Screening crystals that contain manganese for a target Young's modulus

Goal: a Young's modulus of 88.24 GPa, within 5.00 GPa, among 11 crystals that contain manganese. One candidate per run, calculated with SevenNet-l3i5 in SevenNet 0.13.0.

Earlier calculations give the volume per atom of each candidate:

| candidate | structure | volume per atom (Å³) |
|---|---|---|
| Mn2NiSe4 | spinel | 19.0 |
| Mn3Zn4Ni | Cmmm | 13.2 |
| NaMn2InS4 | I-42m | 24.4 |
| Mn2ZnPt | P4/mmm | 14.4 |
| Mn2GaNiN | P4/mmm | 11.1 |
| MnCdS2 | P-3m1 | 19.4 |
| Ti2MnCo | P4/mmm | 13.2 |
| MnCoB8 | P2/m | 7.3 |
| MnFe6Co | P4/mmm | 11.4 |
| MnSi | CsCl type | 11.2 |
| MnPtGe | P6_3/mmc | 15.3 |

Earlier results for crystals that contain manganese indicate that those with a larger volume per atom mostly have a lower Young's modulus, and the search uses this.

Run 1: Mn2NiSe4, giving 55.58 GPa.

The result lies below the target, so the search moves to a smaller volume per atom. MnPtGe, at 15.3 Å³, gives 39.27 GPa.

For MnPtGe, the result moved the wrong way despite its volume per atom, so the rule of thumb is not exact. The search goes on. Next, with a smaller volume per atom: Mn3Zn4Ni (13.2 Å³), giving 114.78 GPa.

A straight line through the last two results puts the target at a volume per atom of about 13.9 Å³. Of the remaining candidates, Mn2ZnPt comes nearest (14.4 Å³) and gives 88.48 GPa.

This crystal is the match, found after four runs.